This section describes a search: at which pressure does the band gap of CsKICl (P4/mmm) come to 3.959 eV, within 0.005 eV? The calculations were done with PBEsol, using VASP 6.6.1. For this question the available settings are 0, 0.5, 1 and 2 GPa. Intermediate values cannot be run.

At 0 GPa, the first calculation gives 3.930 eV.

Because the first run already sat at the end of the range and came out too low, every remaining setting lies on one side of it. We therefore continued with 0.5 GPa and obtained 3.961 eV.

With this result inside the tolerance, the search is complete. It took two runs in total.

Interpolation between the runs puts exactly 3.959 eV at roughly 0.468 GPa.